### Searching gallium-doped crystals that contain carbon for one with the wanted substitution energy

To find which of 11 gallium-doped crystals that contain carbon has a substitution energy within 0.06 eV of 1.50 eV, I calculated the candidates in turn with MACE-MPA-0, using MACE. I already had the distance to the site's neighbours of every candidate from previous calculations, listed below.

```
candidate  crystal structure                      defect  mean distance to neighbours (Å)
Si4SnC5                 P3m1  Ga-doped, cell of 30 atoms                            2.064
Si2GeC                Pmn2_1  Ga-doped, cell of 32 atoms                            2.034
CN                      Pnnm  Ga-doped, cell of 64 atoms                            1.770
Ti2SnC              P6_3/mmc  Ga-doped, cell of 32 atoms                            3.042
Ta3AlC2             P6_3/mmc  Ga-doped, cell of 48 atoms                            2.958
Y3TlC                  Pm-3m  Ga-doped, cell of 40 atoms                            3.427
Si5Ge2C                  R3m  Ga-doped, cell of 32 atoms                            2.372
Si2SnC3                   Cm  Ga-doped, cell of 24 atoms                            2.070
Si3GeC2                I-4m2  Ga-doped, cell of 30 atoms                            2.056
SiC              zinc blende  Ga-doped, cell of 32 atoms                            2.021
SnGeSiC               P6_3mc  Ga-doped, cell of 32 atoms                            2.441
```

Among gallium-doped crystals that contain carbon, a larger distance to the site's neighbours has mostly gone with a lower substitution energy in earlier results. I let that steer which candidate to try.

First up was Ga-doped Y3TlC, at −0.01 eV. As the last result was too low, the search moved to a smaller distance to the site's neighbours and took Ga-doped Si2SnC3 (2.070 Å), giving 0.94 eV. Too low. Next I took Ga-doped CN, whose distance to the site's neighbours is smaller (1.770 Å), and got 1.45 eV. That makes this the crystal I was after, matching 1.50 eV closely enough.